Searching among crystals of three elements for a given effective hole mass

Among 12 crystals of three elements, which reaches an effective hole mass of 0.34 mₑ to within 0.06 mₑ? Quantum ESPRESSO 7.5 calculations with PBE+D3, one candidate at a time, will tell. Before the property calculations, each structure was relaxed with PBE.

For every candidate, the minimum direct gap is already available from previous calculations and is listed below.

| candidate | structure | minimum direct gap (eV) |
|---|---|---|
| Ge2N2O | Cmc2_1 | 2.6 |
| Al2CS | R3m | 1.8 |
| Zn4CdS5 | I-4m2 | 1.7 |
| Zn4CdSe5 | I-4m2 | 0.9 |
| GaInP2 | P-4m2 | 0.7 |
| Al2SbAs | R3m | 0.4 |
| AlInP2 | P-4m2 | 1.5 |
| MgZnSe2 | R3m | 1.5 |
| Al3InN4 | Pm | 2.0 |
| GaIn5P6 | P3m1 | 0.4 |
| KBiO2 | R-3m | 1.7 |
| Al3Sb2As | Imm2 | 1.0 |

Earlier results for crystals of three elements show that those with a larger minimum direct gap mostly have a larger effective hole mass. This guides the choice of candidates.

The calculation for AlInP2, the first candidate, yields 0.24 mₑ.

Below the target. Next is Zn4CdS5, whose minimum direct gap is larger at 1.7 eV, with a result of 0.36 mₑ.

Done: Zn4CdS5, with 0.36 mₑ.